Among 17 crystals of the ReO3 type, one with a density of 3.249 g/cm³ (tolerance 0.300 g/cm³) is sought. Candidates are calculated one after the other with LDA in VASP 6.6.1. Known values of the mean atomic mass for the candidates are collected in this table.

| candidate | mean atomic mass (u) |
|---|---|
| ScF3 | 25.5 |
| Cu3Sb | 78.1 |
| In3As | 104.8 |
| ZrO3 | 34.8 |
| TaO3 | 57.2 |
| Ti3Sn | 65.6 |
| WS3 | 70.0 |
| Na3Ga | 34.7 |
| WO3 | 58.0 |
| ZrH3 | 23.6 |
| Au3Pd | 174.3 |
| TaF3 | 59.5 |
| NaCa3 | 35.8 |
| AgPt3 | 173.3 |
| Cu3N | 51.2 |
| La3Ag | 131.2 |
| SrCd3 | 106.2 |

For crystals of the ReO3 type, previous results indicate that the density is mostly higher where the mean atomic mass is higher. This trend is used to choose candidates. Starting with Cu3Sb, we obtain a density of 4.699 g/cm³. Since the value is too high, the next candidate is Cu3N, with a lower mean atomic mass of 51.2 u. Its result is 6.560 g/cm³. Contrary to the rule of thumb, Cu3N lies further from the target than before. So the mean atomic mass does not decide alone, and we go on. To bring the value down, we go to a lower mean atomic mass. The candidate ZrH3, at 23.6 u, gives 2.813 g/cm³. Following a straight line through the last two results, the target should lie near a mean atomic mass of 26.8 u. The closest remaining candidate, ScF3 at 25.5 u, gives 2.684 g/cm³. This does not follow the rule of thumb: ScF3 takes the result away from the target. Other factors besides the mean atomic mass play a part, and the search goes on. To bring the value up, we go to a higher mean atomic mass. The candidate ZrO3, at 34.8 u, gives 3.372 g/cm³. Since this is within the tolerance of the target, no further crystals need to be examined.